Biaxial strain in the (0001) plane needed to reach a target in-plane stress in C (R-3m)

Using LDA in CP2K, we determine at which biaxial strain in the (0001) plane the in-plane stress of C (R-3m) comes to -33.177 GPa, within 3.000 GPa. The runs were limited to -2.4, -1.2, +1.2 and +2.4 %, and any answer has to be chosen from among these settings.

The search starts at +1.2 %, and the value there is 14.404 GPa. The value so far is too high. Since more stretching needs more tensile stress, the next setting to try is -1.2 %, which gives -16.246 GPa. Drawing a straight line through the last two points gives about -2.5 % for the target. The nearest setting we can use is -2.4 %. It gives -34.534 GPa. This is close enough to -33.177 GPa to stop, after three runs in total.